Runs at different values of the biaxial strain in the (001) plane were performed with r2SCAN in VASP in order to bring the density of GaAs (zinc blende) to 5.36 g/cm³, within 0.02 g/cm³. Runs can be carried out at -3, -1.5, 0, +1.5 and +3 % and at no other settings.

A first run at +1.5 % gives 5.19 g/cm³. The last value was found to be too low. This points to the side of 0 %, because stretching a crystal usually lowers its density, and a value of 5.28 g/cm³ was obtained with that setting. A straight line through the last two results reaches the target at about -1.3 %. The nearest available setting, -1.5 %, gives 5.37 g/cm³. Since the deviation from 5.36 g/cm³ is within the tolerance, this setting was accepted and the search was terminated after three runs.